We want the biaxial strain in the (001) plane at which Zr2HfN3 (P2/m) has an in-plane stress of −3.07 GPa. A deviation of up to 0.70 GPa is acceptable. The calculations use r2SCAN in the unnamed code. Runs are available only at -1.5, -0.75, +0.75 and +1.5 %.

The starting point is +1.5 %. There the value is 6.69 GPa.

At this point the value is too high. A known fact helps here: more stretching needs more tensile stress. It points the search toward −0.75 %. The value for −0.75 % is −3.54 GPa.

This falls within the tolerance. No further runs are needed.